The question was at which share of Ga replaced by Al the volume per atom of GaAs (zinc blende) reaches 24.05 Å³, within 0.10 Å³. It was answered by calculations with GFN1-xTB in tblite. Runs can only be carried out at the following settings: 0, 25, 50, 75 and 100 %.

First, a run at 25 % was made, giving 23.40 Å³. Too low a value was obtained, and one run does not show which way to go. A second run at 50 % gave 22.80 Å³. Going in the other direction, a run at 0 % was made, giving 24.10 Å³. The tolerance is met by this value, so the search was concluded. Exactly 24.05 Å³ would be obtained at about 1.8 %, as estimated by interpolation between the runs.